Finding the strain along [110] under uniaxial stress that gives HfTiN2 (P4/mmm) a chosen transverse strain

Which strain along [110] under uniaxial stress gives HfTiN2 (P4/mmm) a transverse strain of -0.247 %, within 0.030 %? To find out, we calculate the transverse strain with PBE in CP2K at several settings. We can carry out runs at -1.6, -0.8, +0.8 and +1.6 % and at no other settings.

Starting at -0.8 %, we find 0.127 %. So far the value is too high. Physics gives a clear hint here: a crystal that is stretched in one direction usually shrinks across it. Following that hint, we move to +0.8 % and obtain -0.122 %. The last two points, joined by a straight line, reach the target at about +1.60 %. At +1.6 %, the nearest setting, the result is -0.241 %. This result lies within the tolerance, which completes the search.